Which pressure gives NbS2 (P6_3/mmc) the lattice parameter a we want?

The task is to find the pressure at which NbS2 (P6_3/mmc) has a lattice parameter a of 3.2549 Å, within 0.0040 Å, using PBE+D3(BJ) calculations in VASP. Runs are possible at 0, 2, 4, 6 and 8 GPa, and at no other settings.

Starting at 0 GPa, the calculation gives 3.3029 Å. It is well established that pressure usually shortens the lattice parameters. Given that the current value is too high, 4 GPa is the natural next choice, and it yields 3.2627 Å. That was a move in the right direction, only too short. A run further on, at 6 GPa, yields 3.2447 Å. The two neighbouring settings 4 GPa and 6 GPa straddle the target of 3.2549 Å, but neither result is close enough to count. The smaller miss belongs to 4 GPa, with 3.2627 Å. Joining the two results with a straight line puts the target at about 4.9 GPa.